To find the pressure at which the lattice parameter c of KScSn2O6 (Amm2) comes to 5.77 Å within 0.01 Å, we ran PBEsol calculations in GPAW. The possible settings were 0, 4, 8 and 16 GPa, and runs were restricted to these.

We started at 0 GPa, which gave 5.84 Å.
Because pressure usually shortens the lattice parameters and the last result was too high, the next setting followed directly: 4 GPa. Its run gave 5.77 Å.
With that, the target was met and the search was closed.